At which biaxial strain in the (010) plane does the density of Ge2BiSbTe5 (Cm) reach 5.976 g/cm³, within 0.020 g/cm³? We answered this with calculations using PBE in the unnamed code. Calculations are available only at 0, +1, +2 and +3 %, so the answer is limited to these settings.

Starting at +1 %, we obtain 6.102 g/cm³. The value so far is too high, and since stretching a crystal usually lowers its density, the next run moved to +3 %, which gave 5.877 g/cm³. By a linear estimate from the last two results the target lies near +2.1 %, so the next run was at +2 %, the closest available, giving 5.988 g/cm³. That is close enough to the target, 5.976 g/cm³, and the search stops here after three runs.